We want the biaxial strain in the (001) plane that brings the density of Ba2SnPbO6 (P4/mmm) to 7.06 g/cm³, give or take 0.03 g/cm³. Calculations with PBE, run in VASP 6.6.1, are used to find it. Worth bearing in mind that runs are limited to -3, -1.5, 0, +1.5 and +3 %.

Starting at −3 %, the result is 7.72 g/cm³.

Current result too high. Physically, stretching a crystal usually lowers its density. That points towards −1.5 %, which returns 7.56 g/cm³.

By a linear estimate the target sits at about +3.2 %, so the next run is at the nearest available setting, +3 %. Result: 7.07 g/cm³.

That is near enough to 7.06 g/cm³. Search finished after three runs.